The aim is to find, among 8 films with (001) faces, a crystal whose ionisation energy is 6.308 eV within 0.080 eV. We calculate one candidate after another, using PBE in VASP 6.6.1. The crystal structures had been relaxed with r2SCAN before these calculations. The following table summarises what earlier calculations tell us about the band gap of each candidate.

```
candidate       crystal structure             film  band gap (eV)
SiO2(001)                  rutile            8.0 Å          2.648
InI(001)                     Cmcm            4.7 Å          2.050
Si(001)                   diamond  5.4 Å, H-capped          2.008
YSc4N5(001)                  I4/m            9.1 Å          0.167
LuVO4(001)                 I4_1/a            5.5 Å          2.971
HfO2(001)                    Pbca            5.1 Å          3.269
ZrO2(001)                  P2_1/c           10.3 Å          3.566
Sc2TaNbO8(001)               Immm           10.3 Å          2.025
```

Earlier results for films with (001) faces show that those with a larger band gap mostly have a higher ionisation energy, and we use this to guide the choice.

Our first choice is HfO2(001). Its ionisation energy is 7.298 eV. That is too high, so next comes a crystal with a smaller band gap: SiO2(001), whose band gap is 2.648 eV. It gives 6.712 eV. A straight line through the last two results puts the target at a band gap of about 2.220 eV. Of the candidates left, InI(001) comes nearest (2.050 eV), and it gives 5.342 eV. After three runs, the search stops without finding the crystal. The rule behind the search places its band gap between 2.050 eV and 2.648 eV, and no candidate left untried has a value there. The nearest we came was SiO2(001), with 6.712 eV.